The target is an effective electron mass of 0.25 mₑ, within 0.01 mₑ, and the candidates are 8 crystals that contain aluminium. Calculations with LDA in FLEUR MaX-R8.1 are run for one of them at a time. Before these calculations, the structures had been relaxed with a different method, PBE+D3(BJ). For each candidate the minimum direct gap is known from earlier calculations, and the values are as follows.

| candidate | structure | minimum direct gap (eV) |
|---|---|---|
| AlCl3 | C2/m | 5.0 |
| Al2SeS | R3m | 2.2 |
| LaAlTe3 | P3m1 | 0.5 |
| MgAl2Se2S2 | R-3m | 2.1 |
| YAlO3 | P3m1 | 3.0 |
| AlInO3 | R3m | 0.7 |
| AlBAsN | P-6m2 | 0.8 |
| AlGaO3 | R3m | 1.9 |

For crystals that contain aluminium, earlier results suggest that where the minimum direct gap is larger, the effective electron mass is mostly larger as well. That points us toward the next candidate. The first candidate is LaAlTe3, and its effective electron mass comes out as 0.17 mₑ. Too low. The next candidate, AlBAsN, has a larger minimum direct gap of 0.8 eV and gives 0.25 mₑ. The search is complete after two runs, since this crystal meets the requirement.